The question is at what biaxial strain in the (001) plane the Young's modulus of B2AsN (P-4m2) equals 434.15 GPa, give or take 3.00 GPa. Each run is a PBEsol calculation in Quantum ESPRESSO. Only a fixed set of settings can be run here: -2, -1, 0, +1 and +2 %.

We start at 0 % and get 406.90 GPa. That is too low. One run alone does not tell which way to go, so the next is at -2 %. It gives 434.54 GPa.

Good enough. The search is finished. For exactly 434.15 GPa, interpolation between the runs gives roughly -1.97 %.